The question is at which share of Na replaced by Li the mean nearest-neighbour distance of NaBr (rock salt) reaches 2.7926 Å, within 0.0100 Å. Calculations with PBEsol in Quantum ESPRESSO 7.5 are used to answer it. Calculations could be carried out only at the following settings: 0, 25, 50, 75 and 100 %.

At 0 %, the result was 2.9672 Å.

Because the first run was made at the extreme setting and its result was too high, the search can proceed in one direction only. The run at 50 % followed and gave 2.8529 Å.

A straight line through the last two runs reaches the target at about 76 %. The nearest available setting, 75 %, gave 2.7857 Å.

The result agrees with the target of 2.7926 Å within the tolerance, so no further runs are needed. The search took three runs.